Among 13 crystals that contain nickel, we seek one with a density of 12.545 g/cm³ (within 0.200 g/cm³). Candidates are calculated singly, with EAM in LAMMPS 22 Jul 2025, until one meets this. As a guide, the table below shows the mean atomic mass of each candidate, known beforehand.

```
candidate,mean atomic mass (u)
Co4Ni8PdPt (P2/m),71.91
Ni3CuPt2 (P2/m),104.96
Ni3Au (Cu3Au type),93.26
NiCu2Pt (F-43m),95.22
Co3Ni2Ag (P-3m1),67.01
FeCoNiPt (P2/m),92.14
Ni2PdPt (I4/mmm),104.72
Al3CoNi2 (P4/mmm),42.88
Fe2CoNi3Pt2 (Pmm2),92.11
NiPt (Pmmn),126.89
FeCo2Ni4Pt (P4mm),75.45
CoNiCu3Pt (P3m1),83.89
NiAg9 (P-6m2),102.95
```

Among crystals that contain nickel, a higher mean atomic mass has mostly gone together with a higher density in earlier results, and this is used to choose among the candidates. We start with Al3CoNi2. Its density is 6.197 g/cm³. That is too low, so the next candidate is a crystal with a higher mean atomic mass: Ni3Au, whose mean atomic mass is 93.26 u. It gives 12.515 g/cm³. Since this agrees with 12.545 g/cm³, the crystal sought has been found, after two runs.